I search for the strain along [111] under uniaxial stress that gives ZnS (zinc blende) a uniaxial stress of -1.460 GPa, within 0.100 GPa. The runs use Stillinger-Weber in LAMMPS. Keep in mind that the setup allows -2, -1, +1 and +2 % and nothing else.

The first result, at -1 %, is -0.553 GPa.

So far the value comes out too high. I choose -2 % next because more stretching needs more tensile stress, and it gives -1.441 GPa.

That result is close enough to -1.460 GPa, and the search ends after two runs.